## The density of PdBiSe (P2_13) as a function of share of Se replaced by Te: locating a target value

The question is at which share of Se replaced by Te the density of PdBiSe (P2_13) reaches 9.53 g/cm³, within 0.01 g/cm³. We answer it with r2SCAN calculations in VASP. In this protocol, the allowed settings are fixed to 0, 25, 50, 75 and 100 %. Intermediate settings cannot be run.

We begin with 75 %, which yields 9.62 g/cm³. Too high. To learn the direction, we make a second run at 50 %, which yields 9.58 g/cm³.

A straight line through the last two runs reaches the target at about 19 %. The nearest available setting is 25 %, which gives 9.55 g/cm³. A straight line through the two latest points gives about 8 %. We run the nearest available setting, 0 %, and get 9.53 g/cm³. With this, the target of 9.53 g/cm³ is met within the tolerance, and the search stops.